A band gap of 1.32 eV, within 0.05 eV, is the target of this search among 12 crystals that contain zinc. For each candidate, the band gap is obtained from a separate optB88-vdW calculation in SIESTA. These calculations were performed on structures that had already been relaxed at the PBE level. The following table gives the known mean atomic mass of every candidate.

```
candidate,structure,mean atomic mass (u)
ZnSnO3,C2/m,46.4
Zn5Se4S,R3m,67.5
InGaZnO4,R3m,44.8
ZnCdC2S6,R-3,39.4
K4ZnBiAs,R3m,72.2
ZnCd4Te5,Imm2,115.3
ScZnGaO4,R3m,34.9
Zn5Sn,R32,74.3
Ca3Zn6BiAs3P2,P31m,67.2
ZnCoPdPt,Pmm2,106.5
Mg2Zn3CdO6,P3m1,37.8
Ca3Zn6Bi2As3P,P31m,79.1
```

In earlier results for crystals that contain zinc, the band gap is mostly smaller when the mean atomic mass is higher. The selection of candidates is based on this.

1. A first calculation is made for InGaZnO4, yielding 1.16 eV.
2. A lower mean atomic mass is sought in the next candidate because the last result lies below the target. This leads to ZnCdC2S6, with 39.4 u, which gives 0.64 eV.
3. The result for ZnCdC2S6 moved away from the target, contrary to the rule of thumb, which shows that the mean atomic mass is not the only factor. The search is continued. A lower mean atomic mass is sought in the next candidate because the last result lies below the target. This leads to ScZnGaO4, with 34.9 u, which gives 2.36 eV.
4. A higher mean atomic mass is sought in the next candidate because the last result lies above the target. This leads to Mg2Zn3CdO6, with 37.8 u, which gives 1.31 eV.

The target is thereby met within the tolerance, and this crystal is taken as the one looked for.